For SiGe2Sn (R3m), we look for the strain along [0001] under uniaxial stress at which the uniaxial stress equals −1.5 GPa to within 0.2 GPa. Each run uses GFN1-xTB in tblite 0.8.0. Runs are possible only at -1.6, -0.8, +0.8 and +1.6 %, so the answer is limited to these settings.

The first run, at +0.8 %, gives 0.8 GPa.

Setting −1.6 % is tried next and gives −1.5 GPa. The choice follows from the last result being too high, since more stretching needs more tensile stress. The result is close enough to −1.5 GPa, and no further runs are needed.